**Selecting from crystals of space group P-4m2 by density**

Task: among 14 crystals of space group P-4m2, find one whose density is 7.544 g/cm³, within 0.200 g/cm³. Candidates are computed one after another. We use r2SCAN in the unnamed plane-wave code. The mean atomic mass is known for all candidates. The table gives it.

| candidate | mean atomic mass (u) |
|---|---|
| GaInN2 | 53.14 |
| Zr2NiPdSn2 | 97.50 |
| LiAl3As2Se2 | 49.46 |
| Si3GeO8 | 23.74 |
| ZrTiCo2Bi2 | 112.49 |
| GeSnC2 | 53.84 |
| TlCuSnN2 | 82.93 |
| SiGe2Sn | 73.01 |
| TiTaC2 | 63.21 |
| HfSi3O8 | 32.56 |
| Cd2SeO | 79.95 |
| GeSn3 | 107.19 |
| Hg2TeS | 140.21 |
| In3AsP2 | 80.22 |

Earlier results for crystals of space group P-4m2 show a pattern. Those with a higher mean atomic mass mostly have a higher density. This guides the choice.

We start with GeSnC2. The result is 6.424 g/cm³. The result lies below the target. So we move to a higher mean atomic mass. SiGe2Sn, with 73.01 u, gives 4.895 g/cm³. This result of SiGe2Sn runs against the guide. So the mean atomic mass is not the only thing that counts. We go on with the search. Since the value is too low, the search moves to a higher mean atomic mass. For ZrTiCo2Bi2, with 112.49 u, 9.913 g/cm³ is obtained. The last two results define a straight line. It reaches the target at a mean atomic mass of roughly 93.85 u. The nearest candidate left is Zr2NiPdSn2, at 97.50 u, which gives 7.992 g/cm³. A straight line through the last two results puts the target at a mean atomic mass of about 94.00 u. Among those left, TlCuSnN2 comes nearest, at 82.93 u. It gives 7.610 g/cm³. This matches the target of 7.544 g/cm³. The crystal sought is found after five runs.